**Finding a crystal with a target net spin moment per atom among crystals that contain palladium**

This section describes a search among 10 crystals that contain palladium for a net spin moment per atom of 2.15 μB, within a tolerance of 0.04 μB. Each candidate was calculated in turn with WC as implemented in SIESTA 5.4.2. We did not relax the structures again. They had already been relaxed with PBEsol.

From earlier calculations, the density of states near the Fermi level of each candidate is known. We list these values here.

| candidate | structure | DOS within 0.2 eV of the Fermi level (states/eV per atom) |
|---|---|---|
| Fe3Ni2Pd | C2/m | 0.8 |
| Ni3Pd | R-3m | 1.6 |
| Co6Pd | C2/m | 1.0 |
| Co4NiPd3 | Amm2 | 1.0 |
| Fe3Pd | Immm | 0.8 |
| Co3Pd | Imm2 | 0.9 |
| Co2Pd | P4/mmm | 1.8 |
| CoNiPd2 | Pmm2 | 1.0 |
| Ni3Pd4 | R-3m | 1.6 |
| FePd | R-3m | 0.8 |

Among crystals that contain palladium, a higher density of states near the Fermi level mostly goes with a smaller net spin moment per atom, according to earlier results. This guides which candidate to try next.

1. For the first candidate, Ni3Pd, the calculation yields a net spin moment per atom of 0.58 μB.
2. Since the result is too low, we moved to a lower density of states near the Fermi level and calculated Fe3Pd (0.8 states/eV per atom), obtaining 2.14 μB.

The search is complete: this is the crystal being looked for.